Question: at which biaxial strain in the (001) plane does the strain normal to the plane of CoNiSiGe (Pm) reach 1.1 %, within 0.1 %? Calculations with MACE-MPA-0 in MACE 0.3.16 answer it. Runs are possible only at -1, -0.5, +0.5 and +1 %.

A run at -0.5 % opens the search with 0.6 %. With the value too low, the search turns to -1 %, because a crystal that is stretched in a plane usually gets thinner across it. The run gives 1.1 %. The result is close enough to the target of 1.1 %. The search stops here.